For AlInCdO4 (R3m), we seek the pressure at which the lattice parameter a comes to 3.263 Å within 0.007 Å, using PBE calculations in VASP. Calculations are available only at 0, 5, 10 and 15 GPa, so the answer must be chosen from these settings.

A first calculation at 0 GPa yields 3.362 Å. The value so far is too high. Since pressure usually shortens the lattice parameters, the next run uses 5 GPa, which gives 3.319 Å. A linear estimate from the last two results puts the target at about 11.5 GPa, so the run is made at 10 GPa, the closest setting available, and gives 3.282 Å. The change was in the right direction yet fell short, and 15 GPa is tried next, with 3.248 Å as the result. The target of 3.263 Å falls between the results for the neighbouring settings 10 GPa and 15 GPa, yet both miss it by more than the tolerance. The nearest result is 3.248 Å for 15 GPa. Linear interpolation places the target at about 12.8 GPa.